On the biaxial strain in the (10-10) plane required for a given mean nearest-neighbour distance of GaInSb2 (P3m1)

The aim is to find the biaxial strain in the (10-10) plane at which the mean nearest-neighbour distance of GaInSb2 (P3m1) equals 2.6467 Å, within a tolerance of 0.0020 Å. The calculations use LDA in CP2K. The set of settings at which calculations were possible is limited to -3, -2, -1 and 0 %.

The search begins at 0 %, where the value obtained is 2.6749 Å. The search has so far produced a value that is too high. As stretching a crystal usually moves its atoms apart, the next run is made at −1 %, which returns 2.6600 Å.

The last two results, joined by a straight line, indicate a setting of about −1.9 %. The next run uses the closest available value, −2 %, and gives 2.6464 Å. This lies within the tolerance around the target of 2.6467 Å, and the search ends after three runs.